The task in this exercise is to find the biaxial strain in the (110) plane that brings the strain normal to the plane of SiGe (zinc blende) to 0.66 %, to within 0.09 %, using PBEsol as implemented in VASP. Calculations are available only at the following settings: -1.6, -0.8, +0.8 and +1.6 %.

To start, we try +0.8 %, which gives -0.36 %. Recall that a crystal that is stretched in a plane usually gets thinner across it. The value so far being too low, the next run takes -0.8 %, and the result is 0.39 %. From a linear estimate based on the last two results, the target lies near -1.38 %. At -1.6 %, the closest setting, the result is 0.82 %. Both neighbours, -1.6 % and -0.8 %, miss the target of 0.66 %, although it lies between their results. The nearer is -1.6 %, with 0.82 %. By linear interpolation, the target would be met at about -1.30 %.